At which biaxial strain in the (110) plane does the density of GeO2 (rutile) reach 6.067 g/cm³, within 0.008 g/cm³? This is answered with LDA calculations in SIESTA 5.4.2. Possible runs are restricted to the settings 0, +0.5, +1 and +1.5 %.

We start at 0 % and obtain 6.166 g/cm³. Current value: too high. Because stretching a crystal usually lowers its density, the search moves toward +0.5 %. Result: 6.114 g/cm³. Drawing a straight line through the last two points puts the target near +0.95 %. We run at +1 %, the closest setting, and get 6.062 g/cm³. The result falls within the tolerance. No further runs are needed.